Which of 8 films with (110) faces has an ionisation energy of 6.122 eV, within 0.040 eV? The ionisation energy is calculated with PBE in VASP 6.6.1, one candidate at a time. The mean nearest-neighbour distance of every candidate is already known from earlier calculations. The table lists these values.

```
candidate        crystal structure                    film  mean nearest-neighbour distance (Å)
MgSnP2(110)                  I-42d                   6.3 Å                                 2.50
Zn3SO2(110)                 Cmc2_1                  15.5 Å                                 2.04
PtSnSe4(110)                  Imma                   8.2 Å                                 2.52
HfSiO4(110)               I4_1/amd                   7.0 Å                                 1.73
HgSe(110)              zinc blende                   4.4 Å                                 2.62
Cs2SnI4Br2(110)               Imm2                  13.7 Å                                 3.05
AgCl(110)                rock salt                  11.9 Å                                 2.70
Ga5Sb3P2(110)                    –  11 Å, P at the surface                                 2.53
```

Earlier results hold a useful trend for films with (110) faces. Their ionisation energies mostly fall as their mean nearest-neighbour distances rise, so a larger mean nearest-neighbour distance points to a lower ionisation energy, and this guides the choice.

The calculation for Ga5Sb3P2(110), the first candidate, gives 4.736 eV. This is too low, so the next candidate has a smaller mean nearest-neighbour distance: Zn3SO2(110), at 2.04 Å. It gives 6.338 eV. This is too high, so the next candidate has a larger mean nearest-neighbour distance: MgSnP2(110), at 2.50 Å. It gives 5.331 eV. Outcome of the search: no crystal found. The guiding rule, applied to the data collected, narrows the mean nearest-neighbour distance of the wanted crystal to the range from 2.04 Å to 2.50 Å. No candidate left untried has a mean nearest-neighbour distance inside it. Closest so far: Zn3SO2(110), at 6.338 eV.